### The formation energy of crystals that contain phosphorus: a screening for a target value

Which of 10 crystals that contain phosphorus has a formation energy of -0.35 eV/atom, within 0.03 eV/atom? Calculations with PET-MAD-S 1.6+D3(BJ) in UPET are run for one candidate at a time.

The candidates and their known mean atomic masses are listed below.

```json
[
  {"candidate": "Al2PN", "structure": "Pmc2_1", "mean atomic mass (u)": 24.74},
  {"candidate": "CaLiP", "structure": "P-62m", "mean atomic mass (u)": 26.00},
  {"candidate": "Al5In3As2P6", "structure": "C2", "mean atomic mass (u)": 50.94},
  {"candidate": "K2AgP", "structure": "Cmcm", "mean atomic mass (u)": 54.26},
  {"candidate": "GaInSbP", "structure": "Pmc2_1", "mean atomic mass (u)": 84.32},
  {"candidate": "AlIn2BP4", "structure": "Cm", "mean atomic mass (u)": 48.92},
  {"candidate": "B4PN3", "structure": "R-3m", "mean atomic mass (u)": 14.53},
  {"candidate": "Ag3PS4", "structure": "I-42m", "mean atomic mass (u)": 60.35},
  {"candidate": "Al5GaP6", "structure": "P3m1", "mean atomic mass (u)": 32.54},
  {"candidate": "AlBPN", "structure": "P3m1", "mean atomic mass (u)": 20.69}
]
```

Earlier results for crystals that contain phosphorus show that a higher mean atomic mass mostly goes with a higher formation energy. This trend guides the choice of candidates.

The search starts with GaInSbP, which gives -0.28 eV/atom.

The value exceeds the target, so the search moves to a lower mean atomic mass. The next candidate, Ag3PS4, has 60.35 u. It yields -0.30 eV/atom.

This result is too high. A crystal with a lower mean atomic mass is taken next. This is K2AgP, with a mean atomic mass of 54.26 u, and it gives -0.46 eV/atom.

The search ends without a match. The results so far and the rule that guided the search put the mean atomic mass of the wanted crystal between 54.26 u and 60.35 u. None of the untried candidates falls in that range. The closest result was that of Ag3PS4, at -0.30 eV/atom.